Identifying, among point defects in crystals that contain zirconium, a crystal with the required defect formation energy

To identify, among 11 point defects in crystals that contain zirconium, a crystal with a defect formation energy of 9.6 eV to within 0.4 eV, r2SCAN calculations in VASP 6.6.1 are carried out for one candidate after another.

The maximum shift of a host atom of every candidate is already known from previous calculations. The values are as follows.

```
candidate   crystal structure                                               defect  max. shift of a host atom (Å)
ZrPtSi                   Pnma                  Si-on-Pt antisite, cell of 24 atoms                          0.227
ZrHfTiGeO8                I-4           O vacancy (next to 1 Ti), cell of 23 atoms                          0.193
ZrHfTiN3                 P2/m    Zr-on-Ti antisite (site 2 of 2), cell of 24 atoms                          0.047
ZrTi2C3                 P-3m1                         Zr vacancy, cell of 23 atoms                          0.081
Zr3Ti2Si3            P6_3/mcm                         Zr vacancy, cell of 31 atoms                          0.051
ZrSiO4                 I4_1/a                  Si-on-Zr antisite, cell of 24 atoms                          0.373
ZrC                 rock salt                    Zr interstitial, cell of 55 atoms                          0.407
ZrTi2N3                 P-3m1                  Zr-on-Ti antisite, cell of 24 atoms                          0.061
Zr2TaC3                 P-3m1  C vacancy (next to 3 Ta and 3 Zr), cell of 23 atoms                          0.096
ZrTaNb2N4               P-6m2                     H interstitial, cell of 33 atoms                          0.029
Ba2ZrTe2S2             I4/mmm                    He interstitial, cell of 36 atoms                          0.102
```

In earlier results for point defects in crystals that contain zirconium, the maximum shifts of a host atom and defect formation energies have mostly risen together, a larger maximum shift of a host atom usually meaning a higher defect formation energy. The selection follows this pattern.

For the Zr vacancy in ZrTi2C3, the first crystal calculated, the defect formation energy is 9.0 eV.

Being too low, the result points towards a larger maximum shift of a host atom. The choice falls on the He interstitial in Ba2ZrTe2S2 (0.102 Å), which gives 0.6 eV.

Against expectation, the He interstitial in Ba2ZrTe2S2 lies further from the target than before, which shows that the maximum shift of a host atom alone does not decide the outcome. We proceed with the search. As the result falls short of the target, the next candidate should have a larger maximum shift of a host atom. The Zr interstitial in ZrC, with 0.407 Å, yields 9.5 eV.

The target of 9.6 eV is matched to within the tolerance, and the search among the crystals stops here.